We want the mean nearest-neighbour distance of SiGe (P3m1) to come to 2.409 Å, give or take 0.002 Å, and we look for the biaxial strain in the (10-10) plane that does this. Each run is a PET-MAD-S 1.6 calculation in UPET 0.3.1. The available settings are -1, 0, +1 and +2 %, and no others can be used for a run.

At 0 %, the starting point, the result is 2.388 Å. The current value is too low, and since stretching a crystal usually moves its atoms apart, we choose +2 % for the next run. It yields 2.408 Å. That is within the tolerance, and the search ends here.